The aim is to find the biaxial strain in the (001) plane at which the mean nearest-neighbour distance of Ta7W (Im-3m) reaches 2.8920 Å, to within 0.0020 Å. The mean nearest-neighbour distance is calculated with PBE in Quantum ESPRESSO. Calculations are available only at the following settings: 0, +1.5, +3 and +4.5 %.

A first calculation at 0 % gives 2.8544 Å.
As the result to date is too low, and because stretching a crystal usually moves its atoms apart, the search moves to +1.5 %. This gives 2.8667 Å.
The last two runs, joined by a straight line, point to about +4.6 %. The nearest setting that can be used is +4.5 %, giving 2.8918 Å.
The result agrees with the target of 2.8920 Å within the tolerance, so the search stops here.